Which of 10 crystals of space group R3m has a band gap of 2.859 eV, within 0.070 eV, is settled here by calculating the candidates one after another with PBE0@PBE in GPAW. Structural relaxation had already been done with PBEsol, and the calculations use those structures. Listed below is the mean atomic mass of each candidate, which is already known.

```
candidate	mean atomic mass (u)
GaAlSb2	85
InAlN2	42
ZnAlGa3CdO8	39
SiGe3	61
SiC3	16
LiGaS2	35
CsKSI3Br3	92
GaInCdO4	52
ZnCdTe2	108
MgZnTeSe	74
```

As earlier results for crystals of space group R3m show, those with a higher mean atomic mass tend to have a smaller band gap, which serves as a guide in choosing candidates.

For GaAlSb2, the first candidate, the band gap comes out as 1.449 eV. Too low a result points to a lower mean atomic mass, and ZnAlGa3CdO8, at 39 u, is calculated next, yielding 4.637 eV. According to a linear estimate from the last two results, the target lies at a mean atomic mass of about 65 u. Among those left, SiGe3 is nearest (61 u) and gives 1.504 eV. The last two results, joined by a straight line, point to a mean atomic mass of about 51 u. With 52 u, GaInCdO4 comes closest of the remaining candidates. Its result is 2.896 eV. This crystal is therefore the one that was sought.